### Target strain normal to the plane for VPd3 (I4/mmm) and the biaxial strain in the (001) plane that gets there

Aim: find the biaxial strain in the (001) plane at which VPd3 (I4/mmm) has a strain normal to the plane of 1.63 %, within 0.30 %. The runs use PET-OMat-S in UPET. Worth bearing in mind that runs are limited to -2.4, -1.2, +1.2 and +2.4 %.

Starting at +1.2 %, the result is -1.39 %. Current result too low. Physically, a crystal that is stretched in a plane usually gets thinner across it. That points towards -2.4 %, which returns 2.93 %. Drawing a straight line through the last two points puts the target near -1.3 %. We run the nearest available setting, -1.2 %, and get 1.59 %. This meets the target of 1.63 % to within the tolerance, and the search ends.